I tried to determine the share of B replaced by Al at which BP (zinc blende) reaches a Young's modulus of 188.17 GPa, allowing a deviation of 10.00 GPa. All runs were done with PBEsol in VASP. Runs were possible only at 0, 25, 50, 75 and 100 %, so I had to choose from these values.

I started at 25 % and got 244.50 GPa.
With the value too high and only one point so far, I needed a second run to see the trend. At 0 % I got 370.99 GPa.
To correct the wrong direction of the last step, I ran 50 % next and obtained 184.18 GPa.
Because this result is within the tolerance of the target, I did not need any further runs.
From an interpolation between the runs, 188.17 GPa itself would be reached at about 48.3 %.

I have collected every run in the following table, keeping the order in which they were done.

```
share replaced (%)  Young's modulus (GPa)
25                                 244.50
0                                  370.99
50                                 184.18
```